Finding the biaxial strain in the (001) plane that gives CoNi3Si8 (Pm-3m) the wanted density

To find at which biaxial strain in the (001) plane the density of CoNi3Si8 (Pm-3m) comes to 4.74 g/cm³, within 0.01 g/cm³, we ran calculations with MACE-MPA-0 in MACE. Runs are possible at -1.5, -0.75, 0, +0.75 and +1.5 % and at no other setting.

At 0 %, the first calculation gives 4.79 g/cm³.

The value so far is too high. Since stretching a crystal usually lowers its density, the next run moves to +1.5 %, which gives 4.74 g/cm³. With this result inside the tolerance, the search for 4.74 g/cm³ is complete after two runs.